The volume per atom of Ba2LaNbO6 (C2/m) depends on the biaxial strain in the (001) plane, and PBEsol runs in VASP 6.6.1 are used to find where it reaches 16.10 Å³, within 0.03 Å³. Runs are available only at the following settings: -2, -1, 0, +1 and +2 %.

The initial run is made at 0 % and gives 15.94 Å³.

The current value is too low. Since stretching a crystal usually gives it more volume, the next run uses +1 %, which gives 16.09 Å³.

This is within the tolerance of the target, and the search ends after two runs.